Using r2SCAN in VASP 6.6.1, we look for the share of Au replaced by Sn that brings the density of In5Ag4Au3 (Cm) to 10.89 g/cm³, within 0.10 g/cm³. Keep in mind that the settings are fixed in advance. Only 0, 33.3, 66.7 and 100 % can be used.

The first run, at 100 %, gives 8.26 g/cm³. The first run was made at an extreme setting, and the result was below the target. This leaves settings on one side only. We therefore try 33.3 % next and obtain 9.81 g/cm³. The last step went the right way but not far enough. The next run goes further, to 0 %, and gives 10.85 g/cm³. With this result close enough to 10.89 g/cm³, the search ends after three runs.